Calculations with PBE+D3(BJ) in GPAW 26.7.0 were used to determine the biaxial strain in the (0001) plane at which TaNbSe2S2 (P3m1) attains a mean nearest-neighbour distance of 2.5153 Å, within 0.0020 Å. Only the settings -3, -1.5, 0, +1.5 and +3 % are accessible in the present set of runs.

We started at 0 %, which gives 2.5060 Å. At this stage the result was too low. It is known that stretching a crystal usually moves its atoms apart, so +1.5 % was chosen next, giving 2.5166 Å. This lies within the tolerance, and the search for 2.5153 Å ended after two runs. The interpolated setting for exactly 2.5153 Å is about +1.32 %.